## A search among crystals of space group F-43m for a wanted mean nearest-neighbour distance

Calculations with PBEsol in VASP are used to search 12 crystals of space group F-43m. The target is a mean nearest-neighbour distance of 2.642 Å, with a tolerance of 0.040 Å. One candidate is calculated at a time. For every candidate, the mean atomic mass is already known. The table lists it.

```
candidate   mean atomic mass (u)
YMgScOs                    87.10
Fe3S4                      42.25
ZnSO4                      26.91
TiCu2Au                    92.98
TbYNi4                     80.43
CaLaCd4                   104.77
MgTi4MnO8                  28.48
SmScIr4                   160.70
EuCdHgPd                  142.84
LiMgPtSn                   86.26
BaSrZnTeO6                 51.39
AgAu2Pt                   174.22
```

The choice is guided by a trend. For crystals of space group F-43m, those with a higher mean atomic mass mostly show a larger mean nearest-neighbour distance.

The search starts with Fe3S4, which gives 2.106 Å.

Too low. We move to a higher mean atomic mass and select TiCu2Au, with 92.98 u. There the value is 2.629 Å.

This crystal meets the requirement, and the search ends.